This search looks for the pressure that brings the density of MgPbSeS (R3m) to 5.658 g/cm³, with a tolerance of 0.030 g/cm³, using r2SCAN+rVV10 calculations run in the unnamed code. Only the settings 0, 2, 4 and 6 GPa were available for the runs.

At 6 GPa, the starting point, the result is 5.838 g/cm³.

Because pressure raises the density, a result that is too high tells us which side of the range to try next. We therefore choose 4 GPa and obtain 5.659 g/cm³. The result is close enough to the target of 5.658 g/cm³, and the search stops after two runs.